### Finding the strain along [1-100] under uniaxial stress at which SnSe2 (CdI2 type) reaches a set uniaxial stress

Sought is the strain along [1-100] under uniaxial stress that brings the uniaxial stress of SnSe2 (CdI2 type) to -2.6 GPa, to within 0.3 GPa, as calculated with PBE+D3(BJ) in VASP. At settings other than -3, -1.5, +1.5 and +3 %, no runs are possible.

Starting at -1.5 %, the result is -1.4 GPa.

Next step: -3 %, chosen because the value is too high and more stretching needs more tensile stress. This run gives -2.8 GPa. This is within the tolerance, so the search ends here.